### Finding the biaxial strain in the (0001) plane at which LiAlO2 (R-3m) reaches a given mean nearest-neighbour distance

Which biaxial strain in the (0001) plane gives LiAlO2 (R-3m) a mean nearest-neighbour distance of 1.9761 Å, within 0.0020 Å? Runs with PBE in SIESTA 5.4.2 settle the question. Calculations are available only at the following settings: -1, 0, +1 and +2 %.

Starting at 0 %, the value comes out as 1.9881 Å. Because stretching a crystal usually moves its atoms apart and the value so far is too high, −1 % is the setting to try next. It gives 1.9766 Å. The value falls inside the tolerance around the target, 1.9761 Å, and the search ends.